## Finding the strain along [1-100] under uniaxial stress that gives CdCl2 (R-3m) a chosen volume per atom

This section looks for the strain along [1-100] under uniaxial stress at which the volume per atom of CdCl2 (R-3m) comes to 25.290 Å³ (to within 0.010 Å³). The calculations use PET-OMat-S+D3(BJ) in UPET. Runs are possible at -1.5, -0.75, 0, +0.75 and +1.5 % and at no other settings.

A first calculation at 0 % yields 25.221 Å³. The current value is too low. It is known that stretching a crystal usually gives it more volume, so the appropriate next step is +0.75 %, for which the value is 25.285 Å³. Since this is close enough to 25.290 Å³, the search ends at this point.